Finding the biaxial strain in the (0001) plane that gives FeCo (WC type) the wanted mean nearest-neighbour distance

Using r2SCAN in VASP, we search for the biaxial strain in the (0001) plane that gives FeCo (WC type) a mean nearest-neighbour distance of 2.4434 Å, within 0.0020 Å. Only the settings -1.5, -1, -0.5 and 0 % were available for the calculations.

The search begins at 0 %, with a result of 2.4790 Å. The value so far is too high. Since stretching a crystal usually moves its atoms apart, the next setting should lie on the side that corrects this, so we try -1 %, which gives 2.4544 Å. Going by a straight line through the last two runs, the target lies at about -1.45 %. So the next run is at -1.5 %, the nearest possible setting, which gives 2.4420 Å. That is close enough to the target of 2.4434 Å, and the search stops after three runs.